We seek a crystal with a surface energy of 2.64 J/m², within 0.08 J/m², among 16 films with (0001) faces that contain oxygen. Each candidate is calculated in turn with rigid-ion Morse, using LAMMPS.

The starting point is the mean nearest-neighbour distance of each candidate, taken from earlier calculations. The table lists them.

| candidate | crystal structure | film | mean nearest-neighbour distance (Å) |
|---|---|---|---|
| MgGeO3(0001) | R-3 | 13.8 Å | 1.8815 |
| MgSnO3(0001) | R-3 | 18.6 Å | 2.0120 |
| TiZnO3(0001) | R-3 | 13.8 Å | 1.9241 |
| Li2MnO2(0001) | P-3m1 | 10.5 Å | 2.0312 |
| Ti3Zn2O8(0001) | R-3m | 9.4 Å | 1.9500 |
| MgSiO3(0001) | R-3 | 18.3 Å | 1.7733 |
| TiCoO3(0001) | R-3 | 14.0 Å | 1.9306 |
| Al2O3(0001) | R-3c | 4.4 Å | 1.6910 |
| ZnSnO3(0001) | R-3 | 14.0 Å | 1.9968 |
| TiNiO3(0001) | R-3 | 4.5 Å | 1.7794 |
| Gd2O3(0001) | P-3m1 | 17.9 Å | 2.3136 |
| CaSnO3(0001) | R-3 | 20.3 Å | 2.0837 |
| MgO(0001) | P6_3/mmc | 6.3 Å | 2.0247 |
| Sc2O3(0001) | R-3c | 4.7 Å | 1.9877 |
| SiO2(0001) | P3_221 | 5.4 Å | 1.5123 |
| MgTiO3(0001) | R-3 | 9.4 Å | 1.8451 |

Earlier work on films with (0001) faces that contain oxygen links the mean nearest-neighbour distance to the surface energy inversely. Where the mean nearest-neighbour distance is larger, the surface energy mostly falls. This guides the selection.

First, ZnSnO3(0001) is examined. Its surface energy is 0.87 J/m².

The value falls short of the target, so the search moves to a smaller mean nearest-neighbour distance. The next candidate, SiO2(0001), has 1.5123 Å. It yields 2.65 J/m².

With this result the sought crystal is found. The search is complete.